### Finding a crystal with a chosen formation energy among crystals of space group Pmm2

Consider 12 crystals of space group Pmm2. Using MACE-MPA-0 in MACE, we calculate the formation energy candidate by candidate until one reaches −3.14 eV/atom within 0.10 eV/atom.

The table below lists, for each candidate, the mean nearest-neighbour distance obtained in earlier calculations.

```json
[
  {"candidate": "MnCo7", "mean nearest-neighbour distance (Å)": 2.47},
  {"candidate": "TiTaAl3Co3", "mean nearest-neighbour distance (Å)": 2.56},
  {"candidate": "Si11Ge", "mean nearest-neighbour distance (Å)": 2.37},
  {"candidate": "Co3Cu3Sn2", "mean nearest-neighbour distance (Å)": 2.59},
  {"candidate": "Zr2HfNbO8", "mean nearest-neighbour distance (Å)": 2.07},
  {"candidate": "Sr2ZrSnO6", "mean nearest-neighbour distance (Å)": 2.20},
  {"candidate": "Si3Ge4Sn", "mean nearest-neighbour distance (Å)": 2.44},
  {"candidate": "Fe2Ni6Pd3Pt", "mean nearest-neighbour distance (Å)": 2.57},
  {"candidate": "NiCu4PdSn2", "mean nearest-neighbour distance (Å)": 2.65},
  {"candidate": "Zr4Ti3SnO16", "mean nearest-neighbour distance (Å)": 2.05},
  {"candidate": "AlIn5N6", "mean nearest-neighbour distance (Å)": 2.09},
  {"candidate": "Nb3Co3Ru5Mo", "mean nearest-neighbour distance (Å)": 2.66}
]
```

The search is guided by a trend seen in earlier results for crystals of space group Pmm2. In these, the ones with a larger mean nearest-neighbour distance mostly have a higher formation energy as well. For Si11Ge, our first candidate, the result is 0.00 eV/atom. We are above the target and therefore move to a smaller mean nearest-neighbour distance. For Zr4Ti3SnO16, at 2.05 Å, we find −3.11 eV/atom. This crystal is therefore the one we were looking for.